Goal: the biaxial strain in the (0001) plane that brings the in-plane stress of Ta2Se3S (R3m) to 5.73 GPa, within 0.60 GPa. Each run is a calculation with PBE+D3(BJ) in VASP 6.6.1. For reference, the settings that can be run are -3, -1.5, +1.5 and +3 %. Values in between cannot be computed directly.

At -3 % the result is -6.96 GPa. The value so far is too low. Since more stretching needs more tensile stress, the next run moves to +1.5 %, which gives 2.97 GPa. The straight line through the two latest points crosses the target at roughly +2.8 %. At +3 %, the nearest setting, the value is 5.65 GPa. This lies within the tolerance of the target, so the search ends here.